From 12 crystals of two elements, a crystal with a maximum zone-centre phonon frequency without LO shift of 52.24 cm⁻¹, within 10.00 cm⁻¹, was sought. Each candidate was calculated individually with LDA in SIESTA.

Values of the mean nearest-neighbour distance from earlier calculations are given for all candidates in the table that follows.

```
candidate           mean nearest-neighbour distance (Å)
AgAu (P4/mmm)                                     2.835
SnSe (rock salt)                                  2.975
RuSi2 (fluorite)                                  2.434
ZrS (WC type)                                     2.599
PdPt3 (Cu3Au type)                                2.742
RbAu5 (P6/mmm)                                    2.863
Mg3As2 (Pn-3m)                                    2.657
FeSi (P2_13)                                      2.244
LiZn (P4/mmm)                                     2.551
NaCl (rock salt)                                  2.743
Sc3Hf (P-6m2)                                     3.073
OsO2 (rutile)                                     1.934
```

For crystals of two elements, previous results indicated that a larger mean nearest-neighbour distance was mostly accompanied by a lower maximum zone-centre phonon frequency without LO shift. This trend was used to choose the next candidate.

1. The first candidate was FeSi, for which the maximum zone-centre phonon frequency without LO shift came out as 489.92 cm⁻¹.
2. As the last result was too high, the search moved to a larger mean nearest-neighbour distance and took SnSe (2.975 Å), giving 53.35 cm⁻¹.

This crystal was therefore the one sought, and the search ended.